At which pressure does the lattice parameter a of HfSiC2 (P6_3mc) reach 3.2863 Å, within 0.0030 Å? Calculations with PBEsol in VASP answer this. Runs could be performed at 0, 2.5, 5, 7.5 and 10 GPa and at no other settings.

The search begins at 0 GPa, which gives 3.3450 Å.

The value so far was too high. Since pressure usually shortens the lattice parameters, the next run moved to 5 GPa, which gave 3.3150 Å.

On a straight line through the two latest results, the target falls at about 9.8 GPa, and the run at 10 GPa, the nearest available setting, gives 3.2874 Å.

The result falls within the tolerance, which concluded the search.